The target is a uniaxial stress of 2.562 GPa for Si4GeSnN8 (Pm), within 0.600 GPa. We calculate with SevenNet-0 in SevenNet 0.13.0 to locate the strain along [001] under uniaxial stress that gives it. Runs are available at -3, -1.5, +1.5 and +3 % and at no other setting.

The first run, at +3 %, gives 6.059 GPa. The value so far is too high. Since more stretching needs more tensile stress, the search moves to −1.5 %, which gives −3.052 GPa.

The last two runs define a straight line that hits the target at about +1.3 %. We calculate at the nearest available setting, +1.5 %, which gives 2.956 GPa. That meets the target of 2.562 GPa within the tolerance, and the search stops after three runs.